### Looking among crystals of space group I-42d for one with a given minimum direct gap

To find a crystal among 8 crystals of space group I-42d with a minimum direct gap of 1.613 eV (within 0.040 eV), I calculated candidates one at a time using HSEsol in the unnamed plane-wave code. Before these runs, all structures were relaxed with PBEsol.

For all candidates, the mean atomic mass is known beforehand:

\begin{tabular}{lr}
\hline
candidate & mean atomic mass (u) \\
\hline
InCuTe2 & 108.39 \\
CdSiP2 & 50.61 \\
CdSnP2 & 73.27 \\
CdSiAs2 & 72.58 \\
GaCuTe2 & 97.12 \\
GaCuSe2 & 72.80 \\
MgSnP2 & 51.24 \\
AlCuTe2 & 86.43 \\
\hline
\end{tabular}

To pick the next candidate, it helps that earlier results for crystals of space group I-42d show the minimum direct gap mostly falling as the mean atomic mass rises: a higher mean atomic mass tends to mean a smaller minimum direct gap.

A first run on AlCuTe2 yields 2.173 eV. To bring the value down, InCuTe2 is next, as its mean atomic mass is higher (108.39 u). The result is 0.913 eV. From a linear estimate, the target should be near a mean atomic mass of 96.19 u. Among the remaining crystals, GaCuTe2 (97.12 u) is closest and gives 1.294 eV. After three runs, I have to report no hit. The guiding rule, together with what the runs gave, puts the mean atomic mass of the wanted crystal between 86.43 u and 97.12 u, with 1.613 eV as the aim. No candidate left untried falls there. Nearest was GaCuTe2, with 1.294 eV.